This search looks for the biaxial strain in the (001) plane giving TiSiO4 (Cmmm) an effective hole mass of 1.92 mₑ, with a tolerance of 0.02 mₑ. Each run is an r2SCAN calculation in the unnamed code. Worth bearing in mind that runs are limited to -1, -0.5, 0, +0.5 and +1 %.

We begin at 0 %, which gives 1.76 mₑ. That is too low, and one run does not show which way to go, so a second run is made at +0.5 %. It gives 1.84 mₑ. On a straight line through the last two results, the target would lie at about +1.00 %. The nearest setting to hand is +1 %. It gives 1.93 mₑ. That is near enough to 1.92 mₑ. Search finished after three runs.